The aim is the biaxial strain in the (0001) plane that brings the band gap of Li2TaNbO6 (R-3) to 5.24 eV within 0.01 eV. The calculations use PBE0@PBE in GPAW. Prior to these calculations, the structures were relaxed with PBE. Calculations are available only at 0, +1.2, +2.4 and +3.6 %.

Starting at +2.4 %, we obtain 5.31 eV. This is above the target, and a single run does not show which way to move, so a second run is made at +3.6 %. It gives 5.24 eV. The result meets the target of 5.24 eV within the tolerance, ending the search after two runs.